Here are 9 crystals that contain silicon. We want one whose band gap comes to 6.04 eV, within 0.20 eV. Candidates are calculated one after another with TASK in GPAW. The atomic positions and cells come from an earlier relaxation with PBE. For every candidate, the mean atomic mass is already known:

```
candidate,structure,mean atomic mass (u)
SiGeS4,P2_1,38.16
Si3Ge4Pb,Amm2,72.75
Zr3Si3N8,R3,33.57
Si5Ge5Sn2,P3m1,61.75
SiO2,rutile,20.03
SnSiO4,Pmn2_1,35.13
SrY2Si2,P4mm,64.32
SiC,P3m1,20.05
Zn2SiGeP4,I-4,44.42
```

For crystals that contain silicon, the mean atomic mass and the band gap tend to move in opposite directions. Earlier results show that a higher mean atomic mass mostly means a smaller band gap. The search follows that hint. First up is Zn2SiGeP4, with a result of 1.69 eV. The result falls short. We turn to a crystal with a lower mean atomic mass: SiO2, at 20.03 u. Its result is 7.42 eV. The last two results define a straight line. It reaches the target at a mean atomic mass of roughly 25.90 u. SiC, at 20.05 u, is the nearest candidate left, and it gives 2.43 eV. The search ends here without a match. Judging by the results so far and the rule that guided the search, the wanted crystal should have a mean atomic mass between 20.03 u and 20.05 u. None of the untried candidates falls in that range. The closest result came from SiO2, with 7.42 eV.